# Search over biaxial strain in the (0001) plane for a target volume per atom of Ge2Sb2Te5 (P-3m1)

For Ge2Sb2Te5 (P-3m1), the biaxial strain in the (0001) plane is varied until the volume per atom comes to 29.15 Å³ within 0.06 Å³. Method: LDA, program: SIESTA 5.4.2. No settings other than 0, +1.5, +3 and +4.5 % can be run.

The first run is made at +3 %. Result: 29.95 Å³.
Because stretching a crystal usually gives it more volume, and the value obtained so far is too high, the search was moved to 0 %. This run gave 29.11 Å³.
This is within the tolerance, and the search ends.